This section searches 13 films with (100) faces that contain silicon for a work function of 4.35 eV, with a tolerance of 0.04 eV. The calculations use PBEsol in VASP and proceed candidate by candidate. For each candidate, the mean nearest-neighbour distance is already known from previous calculations. The table below shows these values.

| candidate | crystal structure | film | mean nearest-neighbour distance (Å) |
|---|---|---|---|
| Hf2Nb3W3Si6Ge4(100) | – | 12 Å, Hf at the surface | 2.6481 |
| TaWSi4(100) | Cmmm | 9.1 Å | 2.5772 |
| Pt2SiGe(100) | Pmn2_1 | 7.3 Å | 2.4026 |
| HfTiSi2(100) | Pmn2_1 | 5.5 Å | 2.4764 |
| Si5Ge3C2(100) | I-4m2 | 5.4 Å | 2.1543 |
| NbWMoSi6(100) | Fmm2 | 9.1 Å | 2.5581 |
| TiTaSi4(100) | C2/m | 6.8 Å | 2.5486 |
| LuOs2Si2(100) | I4/mmm | 4.1 Å | 2.5073 |
| WMoSi4(100) | Cmmm | 9.1 Å | 2.5306 |
| PdSi(100) | Pnma | 5.6 Å | 2.3948 |
| NiPtSiGe(100) | Pmn2_1 | 5.2 Å | 2.3192 |
| PdPtSiGe(100) | Pmn2_1 | 7.2 Å | 2.4008 |
| PdPtSi2(100) | Pmn2_1 | 3.5 Å | 2.4067 |

Among films with (100) faces that contain silicon, a larger mean nearest-neighbour distance has in earlier results mostly gone together with a smaller work function. The search draws on this tendency. The first candidate is PdPtSi2(100). Its work function comes out as 4.91 eV. The value lies above the target. A larger mean nearest-neighbour distance is called for, and NbWMoSi6(100), at 2.5581 Å, gives 4.20 eV. The straight line through the previous two results points to a mean nearest-neighbour distance of about 2.5261 Å. The nearest candidate left is WMoSi4(100), whose mean nearest-neighbour distance is 2.5306 Å. The result is 4.36 eV. The tolerance is satisfied. The search ends with this crystal.